**Matching a desired density within a set of crystals that contain nickel**

The question here is which of 13 crystals that contain nickel has a density of 8.25 g/cm³, within 0.30 g/cm³. The density is calculated one candidate at a time with PBEsol in VASP. The mean atomic mass of each candidate is already known and is listed in the following table.

| candidate | structure | mean atomic mass (u) |
|---|---|---|
| MnFeCo3Ni3 | R-3m | 58 |
| FeNi6Pt | Fm-3m | 75 |
| CoNi6Pd | Pmm2 | 65 |
| MgCdNiO3 | Cmcm | 41 |
| CoNi2PtRu4 | P4/mmm | 97 |
| HfNiGe | Pnma | 103 |
| Fe2NiSi | F-43m | 50 |
| HfTiNi6 | P-6m2 | 72 |
| Fe3Ni2Re3 | Amm2 | 105 |
| NiPd | P4/nmm | 83 |
| ZrNiSi2 | P4mm | 52 |
| NiAuB | Pmn2_1 | 89 |
| Ti3Ni5 | Im-3m | 55 |

For crystals that contain nickel, previous results indicate that the density is mostly higher where the mean atomic mass is higher. This trend is used to choose candidates. We start with Fe3Ni2Re3, which gives 14.61 g/cm³. That is above the target, so we choose Ti3Ni5, whose mean atomic mass of 55 u is lower. It gives 7.42 g/cm³. From a linear estimate through the last two results, the target lies near a mean atomic mass of 61 u. The closest remaining candidate is MnFeCo3Ni3, at 58 u, which gives 9.09 g/cm³. The search ends here without a match. Based on the results so far and the rule that guided the search, the wanted crystal should have a mean atomic mass between 55 u and 58 u, but none of the untried candidates falls in that range. The closest result came from Ti3Ni5, at 7.42 g/cm³.